### What biaxial strain in the (001) plane gives MnFeNi6 (P4/mmm) the wanted volume per atom

Question: at which biaxial strain in the (001) plane does the volume per atom of MnFeNi6 (P4/mmm) reach 11.26 Å³, within 0.02 Å³? I answer it with PET-OMat-S calculations in UPET. I can only run the calculations at -1.2, 0, +1.2 and +2.4 %.

I start at +2.4 %, which gives 11.36 Å³. The last result is too high, and stretching a crystal usually gives it more volume. I therefore chose +1.2 % as the next setting. Result: 11.26 Å³. That is inside the tolerance, and I need no further runs.